**Selection of crystals that contain hafnium with a given volume per atom**

We search 13 crystals that contain hafnium for a volume per atom of 14.7 Å³, within 0.5 Å³, calculating one candidate at a time with mBEEF in VASP.

For all candidates, the mean atomic mass is known in advance:

| candidate | structure | mean atomic mass (u) |
|---|---|---|
| HfWO4 | I4_1md | 71 |
| HfZnCu2Se4 | I-4 | 86 |
| HfNbO4 | P-42_1m | 56 |
| HfSnS4 | I-4 | 71 |
| Hf3B2 | P4/mbm | 111 |
| Hf2Nb4C3 | C2/m | 85 |
| ZrHfRuN3 | P3m1 | 69 |
| Lu2MgHfO6 | R3 | 65 |
| HfTi5Sn4 | P4/m | 89 |
| ZrHf2VN4 | P3m1 | 69 |
| HfTaO4 | P-42_1m | 71 |
| ZrHf3N4 | P4/mmm | 85 |
| Hf2SiGeO8 | I-4m2 | 49 |

Since earlier results for crystals that contain hafnium mostly pair a higher mean atomic mass with a larger volume per atom, the candidates are chosen accordingly.

A first calculation for ZrHf2VN4 gives 10.8 Å³. This is too low, so a crystal with a higher mean atomic mass is next: Hf2Nb4C3, with a mean atomic mass of 85 u. It gives 14.4 Å³. This result lies within the tolerance, so this crystal is the one looked for.